### Choosing the pressure that gives BeSO4 (I-4) a wanted elastic constant C33

For BeSO4 (I-4), where does the elastic constant C33 hit 228 GPa, to within 7 GPa, as we vary the pressure? We find out with PBEsol in Quantum ESPRESSO. What we have to work with is a fixed set of settings, namely 0, 4, 8, 12 and 16 GPa.

The first run is at 12 GPa, and it comes out at 193 GPa.

We're too low, and we need a second point to see the trend, so we run at 16 GPa. The result is 226 GPa.

So we have hit the target of 228 GPa within the tolerance, and it took two runs in total.